You wanted to know what biaxial strain in the (001) plane brings the density of NiGe2 (Cmce) to 7.73 g/cm³, give or take 0.02 g/cm³. I ran r2SCAN calculations in GPAW 26.7.0 to find out. I should mention that I'm limited to -2, -1, 0, +1 and +2 %, and runs at any other setting aren't possible.

At 0 %, the starting point, the result was 7.63 g/cm³.

So far the value had come out too low. As stretching a crystal usually lowers its density, the sensible next step was -1 %, and that run gave 7.73 g/cm³. That falls within the tolerance, so no further runs were needed.